### The maximum zone-centre phonon frequency without LO shift of ScAl2BiO6 (R3) as a function of strain along [0001] under uniaxial stress

The question is at which strain along [0001] under uniaxial stress the maximum zone-centre phonon frequency without LO shift of ScAl2BiO6 (R3) reaches 688 cm⁻¹, within 1 cm⁻¹. Calculations with PBE in VASP answer it. Calculations are available only at -1.6, -0.8, 0, +0.8 and +1.6 %, so the answer must be chosen from these settings.

A first calculation at −0.8 % yields 696 cm⁻¹. The value is too high so far, and the direction of change is not yet known, so 0 % is tried next. The result is 693 cm⁻¹. A linear estimate from the last two results puts the target at about +1.33 %, so the run is made at +1.6 %, the closest setting available, and gives 685 cm⁻¹. A straight line through the last two runs reaches the target near +1.00 %. The nearest available setting, +0.8 %, gives 689 cm⁻¹. This meets the target of 688 cm⁻¹ within the tolerance, and no further runs are needed.

All runs discussed so far are collected in the following table in chronological order.

```
strain (%)  max. phonon at Γ, no LO shift (cm⁻¹)
−0.8                                         696
0                                            693
1.6                                          685
0.8                                          689
```